The question is which of 12 crystals of space group Pmn2_1 has a mean nearest-neighbour distance of 2.787 Å, within 0.030 Å. The mean nearest-neighbour distance is calculated for one candidate at a time with rev-vdW-DF2 in CP2K.

The candidates are listed with their known mean atomic mass.

```
candidate  mean atomic mass (u)
InPt2Bi                  178.49
WSnTe4                   135.49
Mo2SeS3                   61.18
HgSnB2C                   70.59
WSnSe4                   103.07
Al2AsP                    39.96
InPt2P                   133.99
Zn3MoN4                   43.51
Sn2SeS                    87.11
HgSiB2C                   52.46
PtIrSi2                  110.87
RuSbAs                    99.25
```

Earlier results for crystals of space group Pmn2_1 show that those with a higher mean atomic mass mostly have a larger mean nearest-neighbour distance. This was used to guide the choice of candidates.

1. PtIrSi2 is calculated first, and its mean nearest-neighbour distance comes out as 2.414 Å.
2. The value lies below the target, and a candidate with a higher mean atomic mass is taken: InPt2Bi (178.49 u), which gives 2.802 Å.

Since the result lies within the tolerance of the target, the search among the crystals is ended here, after two runs.